The question considered here is which of 12 crystals that contain silicon has a density of 2.87 g/cm³, within 0.30 g/cm³. The density is calculated for one candidate at a time with PBE in VASP.

The following table gives the mean atomic mass of every candidate, which is available beforehand:

| candidate | mean atomic mass (u) |
|---|---|
| Si5Ge2Sn (R3m) | 51 |
| HfSi4GeN8 (I-4) | 34 |
| VWMoSi6 (Fmm2) | 55 |
| CoNiRuSi6 (Imm2) | 43 |
| ZrSiGe2O8 (C2) | 33 |
| YOs2ReSi2 (Cmmm) | 119 |
| Si2Ge7Sn (R3m) | 68 |
| SiGe (R3) | 50 |
| FeSi (P6_3/mmc) | 42 |
| Na2Al2SiAs (P4mm) | 34 |
| NiPtSi (I-4m2) | 94 |
| Hf3Ta5Si8 (Pm) | 104 |

For crystals that contain silicon, previous results indicate that the density is mostly higher where the mean atomic mass is higher. The choice of the next candidate is based on this trend.

The first calculation concerns VWMoSi6, and the result is 6.88 g/cm³. Since the value is too high, ZrSiGe2O8 is calculated next, its mean atomic mass (33 u) being lower. The result is 3.02 g/cm³. The search thus ends with this crystal, whose value matches the target of 2.87 g/cm³ within the tolerance.